Using VASP with PBEsol, 13 crystals that contain molybdenum are screened one at a time for a maximum zone-centre phonon frequency without LO shift of 501.9 cm⁻¹, within 10.0 cm⁻¹. For each candidate, the volume per atom is already known from earlier calculations:

```
candidate              volume per atom (Å³)
W2Mo3N5 (P-6m2)                        10.0
IrMoO5 (Pmma)                          11.4
MoSiGe (P4/nmm)                        14.1
NbMo3 (Cmmm)                           15.8
TaAl5CuMo (P4/mmm)                     14.9
TaMo2 (P4/mmm)                         16.0
PdMo3 (Cu3Au type)                     15.0
WMo2 (CdI2 type)                       15.5
CoMoSi (half-Heusler)                  13.8
RuMoSi (half-Heusler)                  15.9
NbCo4Mo (F-43m)                        11.9
MoSiGe (I4mm)                          14.1
NiRuMo6 (Pm-3)                         14.6
```

Within crystals that contain molybdenum, the volume per atom and the maximum zone-centre phonon frequency without LO shift have tended to move in opposite directions: those with a larger volume per atom mostly have a lower maximum zone-centre phonon frequency without LO shift. This informs the choice.

1. Starting with MoSiGe (P4/nmm) gives a maximum zone-centre phonon frequency without LO shift of 399.8 cm⁻¹.
2. Next, NbCo4Mo, picked for its smaller volume per atom of 11.9 Å³ because the last value was too low. It returns 391.5 cm⁻¹.
3. The result for NbCo4Mo moved away from the target, against the rule of thumb, so volume per atom is not all that counts. The search continues. Since the result falls short, W2Mo3N5 is chosen for its smaller volume per atom of 10.0 Å³. Result: 495.2 cm⁻¹.

Since this crystal fits, the search stops after three runs.